This entry searches 13 crystals of three elements for one with a minimum direct gap of 4.030 eV, within 0.100 eV. Candidates are calculated one by one with PBEsol in the unnamed plane-wave code.

Formation energy for each candidate, from earlier calculations:

```
candidate,structure,formation energy (eV/atom)
GaBP2,Ima2,-0.182
SnSO4,Pnma,-1.456
CaWO4,I4_1/a,-2.702
Ga4AsP3,Amm2,-0.378
Sr2NF,Fd-3m,-1.924
Cd5S4O,I-4m2,-0.690
GaInS3,R32,-0.569
NaBiO3,R-3,-1.209
HfRhBi,half-Heusler,-0.656
TiGeO4,P6_3mc,-2.328
AlAgSe2,P3m1,-0.527
Al6As5P,Cm,-0.457
TiNiSi,half-Heusler,-0.824
```

For crystals of three elements, earlier results indicate that the minimum direct gap is mostly smaller where the formation energy is higher. The search uses this to decide which candidate to try.

1. First candidate: Al6As5P, with 1.695 eV.
2. That is too low. So the next candidate has a lower formation energy: Sr2NF, with -1.924 eV/atom. It gives 1.450 eV.
3. For Sr2NF, the value moved the wrong way. The formation energy is not the only factor. The search goes on. Being too low, the result leads to CaWO4, a candidate with a lower formation energy of -2.702 eV/atom. Its calculation gives 4.094 eV.

This is the crystal searched for. The search ends.